Of 11 crystals of space group P-4m2, the one whose effective electron mass equals 0.44 mₑ to within 0.01 mₑ is to be identified. Calculations are done singly, with HSE06 using VASP 6.6.1.

The band gap of each candidate is known from earlier calculations and is listed below.

| candidate | band gap (eV) |
|---|---|
| Zn3HgSe4 | 1.467 |
| GaBN2 | 4.412 |
| Al3CuAs2Te2 | 1.616 |
| HgPbS2 | 1.220 |
| Mg2SeS | 3.837 |
| Si3SnO8 | 5.577 |
| Al3CuAs2Se2 | 2.080 |
| Be4Te3Se | 2.605 |
| MgZn3Se4 | 2.599 |
| Zn2SeO | 1.463 |
| AlAgTe2 | 1.447 |

For crystals of space group P-4m2, previous results indicate that the effective electron mass is mostly larger when the band gap is larger. This is used to order the candidates. The first calculation, for Mg2SeS, yielded 0.25 mₑ. Too low. Following the rule of thumb, Si3SnO8 was chosen next for its larger band gap of 5.577 eV, and it gave 0.71 mₑ. Drawing a straight line through the previous two results pointed to a band gap of about 4.556 eV. Among those left, GaBN2 (4.412 eV) was closest. Its result was 0.44 mₑ. This identifies the crystal in question, and no further candidates were examined.